Target: ionisation energy of CdGeN2 (Pna2_1) equal to 5.805 eV, within 0.007 eV. The thickness of a film with (010) faces needed is found from PBEsol calculations in the unnamed plane-wave code. No settings other than 3.4, 6.9, 10.3 and 13.7 Å can be run.

A first run at 3.4 Å gives 5.729 eV.

10.3 Å was chosen next, because the first run, made at one end of the range, had given a value that was too low and left settings on only one side. It gave 5.868 eV.

Bracketed by 3.4 Å and 10.3 Å, the target is next sought at 6.9 Å: 5.810 eV.

The result lies within the tolerance of the target, so the search was ended after three runs.

All runs are collected below in the order performed.

| thickness (Å) | ionisation energy (eV) |
|---|---|
| 3.4 | 5.729 |
| 10.3 | 5.868 |
| 6.9 | 5.810 |